**A computational search of crystals that contain cadmium for a specified formation energy**

This search targets a formation energy of -0.3456 eV/atom, within 0.0700 eV/atom, among 13 crystals that contain cadmium. Each candidate is calculated separately with PBEsol in VASP.

Each candidate's mean atomic mass, known in advance, is given in the table.

<table>
<tr><th>candidate</th><th>mean atomic mass (u)</th></tr>
<tr><td>MnCdC2O6 (R-3)</td><td>28.74</td></tr>
<tr><td>Mg2Cd3O5 (Cm)</td><td>46.58</td></tr>
<tr><td>La2CdNiO6 (R3)</td><td>54.49</td></tr>
<tr><td>RbCd6Au4 (P-6m2)</td><td>140.71</td></tr>
<tr><td>CdPb2Se2S (Immm)</td><td>119.47</td></tr>
<tr><td>ZnCdNi4O8 (F-43m)</td><td>38.61</td></tr>
<tr><td>MgZnCd4Te6 (Cm)</td><td>108.74</td></tr>
<tr><td>Mg3CdSeS3 (R3m)</td><td>45.06</td></tr>
<tr><td>Cd2Cu3AgSn2Se8 (C2)</td><td>87.03</td></tr>
<tr><td>Mg2Cd2Te3Se (C2)</td><td>91.90</td></tr>
<tr><td>Cd3HgTe3S (P3m1)</td><td>119.08</td></tr>
<tr><td>Zn3CdO4 (Cm)</td><td>46.57</td></tr>
<tr><td>MgSc2Al2CdO8 (Pm)</td><td>29.18</td></tr>
</table>

Earlier results for crystals that contain cadmium show that a higher mean atomic mass mostly goes with a higher formation energy, which guides the choice of candidates.

The first candidate is Mg2Cd3O5, with a formation energy of -1.6745 eV/atom.

Too low: the next candidate needs a higher mean atomic mass. MgZnCd4Te6, at 108.74 u, yields -0.4503 eV/atom.

Linear estimation gives a mean atomic mass of about 114.06 u for the target. Among the candidates left, Cd3HgTe3S lies nearest at 119.08 u, and its result is -0.3409 eV/atom.

This crystal meets the target of -0.3456 eV/atom within the tolerance, so the search stops here.